## Candidates for a given minimum direct gap from crystals of space group P1

We look for a crystal among 8 crystals of space group P1 whose minimum direct gap is 5.69 eV, to within 0.10 eV. Each candidate is calculated in turn, using PBEsol in ABINIT. The following table gives the mean atomic mass of all candidates. These values were available before the search.

```
candidate  mean atomic mass (u)
YSc2InN4                   43.7
Al5Ga3N8                   28.5
YSc2GaN4                   38.1
Al3GaB2N6                  21.4
GeSnSeS3                   61.1
SiO2                       20.0
Al3InB2N6                  25.1
Te4Se5                    100.6
```

The choice of candidates follows a trend seen in earlier results for crystals of space group P1. In these, a higher mean atomic mass usually comes with a smaller minimum direct gap.

We start with Al3InB2N6. The calculation gives 3.39 eV. This is too low. A crystal with a lower mean atomic mass is next: SiO2, with 20.0 u. It gives 5.76 eV. This matches the target of 5.69 eV within the tolerance. It is the crystal that was sought.